For VCu3S4 (P-43m), the strain along [001] under uniaxial stress is sought at which the volume per atom equals 19.121 Å³ to within 0.020 Å³. Each run uses PET-OMAD-S in UPET 0.3.1. The available settings are limited to 0, +1.2, +2.4 and +3.6 %.

We start at +1.2 %, which gives 18.968 Å³.

It is known that stretching a crystal usually gives it more volume. With the value so far too low, the search moves to +3.6 %, which yields 19.270 Å³.

A linear estimate from the last two runs places the target near +2.4 %. The closest setting that can be run is +2.4 %, and it gives 19.118 Å³.

The result lies within the tolerance, so the search stops here.